## Which crystal to pick among crystals of space group Cm that contain antimony for a target density

Which of 11 crystals of space group Cm that contain antimony has a density of 4.280 g/cm³, within 0.060 g/cm³? The density was calculated with PET-OMat-S in UPET, one candidate at a time.

The table below gives the mean atomic mass of each candidate, which is known beforehand.

| candidate | mean atomic mass (u) |
|---|---|
| In4BiSb3 | 129.19 |
| AlB3SbN3 | 27.90 |
| AlGaIn2SbAs3 | 84.11 |
| MnSnSbAsO8 | 41.53 |
| Al4BiSb3 | 85.27 |
| Au3Sn2Sb2 | 153.12 |
| Ga4BiSb3 | 106.64 |
| GaSb2N3 | 59.21 |
| AlGa2SbAs2 | 73.01 |
| AlGa4InSb6 | 95.94 |
| Al2In3SbAs4 | 81.99 |

Among crystals of space group Cm that contain antimony, a higher mean atomic mass has mostly gone with a higher density in earlier results, and the search uses this. First in line is In4BiSb3. Its density is 5.732 g/cm³. The result lies above the target. We therefore moved to a lower mean atomic mass and tried AlGa4InSb6 (95.94 u), which gives 5.124 g/cm³. The last two results, joined by a straight line, suggest a mean atomic mass of about 49.78 u. The nearest candidate still available is MnSnSbAsO8 at 41.53 u. It gives 4.851 g/cm³. Above the target, so the search turns to a lower mean atomic mass. For AlB3SbN3, with a mean atomic mass of 27.90 u, the result is 3.663 g/cm³. Result: none. Judging by the results so far and the search rule, the mean atomic mass of the wanted crystal should be between 27.90 u and 41.53 u. No candidate left to try has a mean atomic mass in that range. The best result, 4.851 g/cm³, belongs to MnSnSbAsO8.